Calculations with PBEsol in CP2K 2026.2 were used to locate the biaxial strain in the (001) plane at which the minimum direct gap of HfO2 (Pca2_1) came to 4.579 eV, within 0.020 eV. Only the settings -3.6, -2.4, -1.2 and 0 % were available for the calculations.

A first calculation was performed at 0 % and yielded 4.665 eV. With the first result too high at an end of the available range, all remaining candidates lay on a single side. −2.4 % was tried next and gave 4.484 eV. A linear estimate based on the last two runs gave about −1.1 %, and the next calculation was made at the nearest setting, −1.2 %. It gave 4.591 eV. The result was accordingly accepted as matching the target of 4.579 eV, and the search was stopped.